At which strain along [100] under uniaxial stress does the volume per atom of SnSe2 (Ibam) reach 31.552 Å³, to within 0.007 Å³? Calculations with PBE+D3(BJ) in VASP 6.6.1 are used to find out. The choice of settings is limited to 0, +0.5, +1 and +1.5 %, and no further values can be calculated.

Starting at +1.5 %, we obtain 31.634 Å³.

So far the result is too high. Given that stretching a crystal usually gives it more volume, the setting on the side indicated is +1 %, and it yields 31.580 Å³.

Moving in the same direction, since the last step did not go far enough, we try +0.5 % and obtain 31.555 Å³.

That is close enough to the target to count, and the search ends here.